# Selection of crystals that contain magnesium by volume per atom

For 12 crystals that contain magnesium, the volume per atom is calculated successively with PBEsol in VASP until one is found with a value of 22.688 Å³, within 0.600 Å³. The table below gives the mean atomic mass, known in advance, for every candidate.

```
candidate              mean atomic mass (u)
Mg5TeSeS3 (Imm2)                       42.4
MgSnO2 (P-4m2)                         43.8
Li6MgF8 (Fm-3m)                        14.5
MgZn4O5 (I-4m2)                        36.6
MgPdSb (half-Heusler)                  84.2
MgSnSeS (Pmm2)                         63.5
Mg3SbAs (Pmm2)                         53.9
MgGa2In2CdO8 (Cm)                      45.3
Mg2BeCd2HgSe6 (Pm)                     79.7
MgPbP2 (I-42d)                         73.4
Mg7Sn (P-6m2)                          36.1
Mg5Cd (P-62m)                          39.0
```

In crystals that contain magnesium, a higher mean atomic mass has usually been associated with a larger volume per atom. This observation, limited to crystals that contain magnesium, guides the order in which candidates are examined. The initial candidate, MgSnO2, gives a value of 15.257 Å³. Since the value falls short of the target, the search turns to a crystal with a higher mean atomic mass, namely MgPbP2 (73.4 u). The result is 26.217 Å³. The last two results, taken along a straight line, suggest a mean atomic mass near 63.9 u. Among those not yet calculated, MgSnSeS comes closest at 63.5 u. Its result is 22.822 Å³. With this value the search is complete, as this crystal meets the requirement.